# Ti2N (I4_1/amd): mean nearest-neighbour distance against biaxial strain in the (001) plane

The goal is a mean nearest-neighbour distance of 2.0383 Å for Ti2N (I4_1/amd), within 0.0010 Å. The setting varied is the biaxial strain in the (001) plane. Calculations use r2SCAN in the unnamed code. Calculations are restricted to the settings -1, 0, +1 and +2 %.

A first calculation is made at 0 %. It returns 2.0466 Å.

This value is too high. A single run does not show which direction lowers it. A second run is therefore made at -1 %. It gives 2.0509 Å.

The linear estimate through the two latest points is +1.9 %. Rounded to an available setting, this is +2 %. The calculation there gives 2.0309 Å.

The last two results define a straight line. This line meets the target at about +0.9 %. The next run uses the nearest setting, +1 %, and gives 2.0387 Å.

The result matches the target of 2.0383 Å within the tolerance. No further runs are needed.

The table that follows gives all runs in the sequence in which they were carried out.

| strain (%) | mean nearest-neighbour distance (Å) |
|---|---|
| 0 | 2.0466 |
| -1 | 2.0509 |
| 2 | 2.0309 |
| 1 | 2.0387 |